The aim of this series is to determine at which share of Nb replaced by Ta the lattice parameter a of Nb4As3P (C2) reaches 4.8562 Å, within 0.0006 Å. Calculations with PBE in VASP 6.6.1 are used to answer this. Runs are possible at 0, 25, 50, 75 and 100 % and at no other settings.

The initial run was made at 0 % and produced 4.8678 Å. The first run used the setting at one end of the range, and its value came out too high. That leaves only the settings on one side, so 50 % is tried next. It gives 4.8648 Å. The direction of the last step was correct, but its size was not sufficient. Proceeding further to 100 % gave 4.8566 Å. The tolerance is met, and the search is accordingly closed.